Which of the crystals that contain cobalt has the density we are after?

The search is for one of 9 crystals that contain cobalt with a density of 6.893 g/cm³, give or take 0.200 g/cm³. Each candidate is calculated in turn with SevenNet-0 in SevenNet.

The table below gives the mean atomic mass, which is known for all candidates:

| candidate | mean atomic mass (u) |
|---|---|
| Co3Ru2Si5 (P4/mmm) | 51.94 |
| HfCoB (P-62m) | 82.74 |
| SrCaCo8Sn4 (I422) | 76.71 |
| Mn3CoB4 (Pm) | 33.37 |
| GaCo4Bi (P-6m2) | 85.74 |
| CoRh (WC type) | 80.92 |
| Mn2ZnCoF8 (P2/m) | 32.18 |
| VCo2Ge (Heusler) | 60.36 |
| TaCo2Ag (P4/mmm) | 101.67 |

For crystals that contain cobalt, earlier results show that mean atomic mass and density tend to rise together: a higher mean atomic mass mostly means a higher density. We use this to pick the next candidate.

Our first calculation, for GaCo4Bi, gives 10.373 g/cm³. The value lies above the target. A crystal with a lower mean atomic mass should help, so Co3Ru2Si5 (51.94 u) is next, giving 7.391 g/cm³. The result is above the target, so we turn to a crystal with a lower mean atomic mass, namely Mn3CoB4 (33.37 u), which gives 6.824 g/cm³. This is the crystal we were looking for.